At which shear strain between [11-20] and [1-100] does the band gap of LaScAl2O6 (P-3m1) come to 3.932 eV, to within 0.008 eV? We answer this question with r2SCAN calculations in VASP. The admissible settings for a run are 0, +1.12, +2.25 and +3.38 %. No other values can be treated.

A first calculation at 0 % gives a value of 4.030 eV. The first run was made at the extreme setting, and the value obtained is too high. Only settings on one side remain, so +1.12 % is taken next. It gives 3.992 eV. Drawing a straight line through the two most recent points, we expect the target at roughly +2.9 %. The closest setting we can use is +3.38 %. It gives 3.908 eV. A linear estimate from the last two results places the target near +2.7 %. We therefore run at +2.25 %, the nearest setting available, and obtain 3.950 eV. The settings +2.25 % and +3.38 % are neighbours, and their results bracket the target of 3.932 eV. Neither result, however, lies within the tolerance. The closer of the two is +2.25 %, with 3.950 eV. A straight line between the two results reaches the target at about +2.7 %.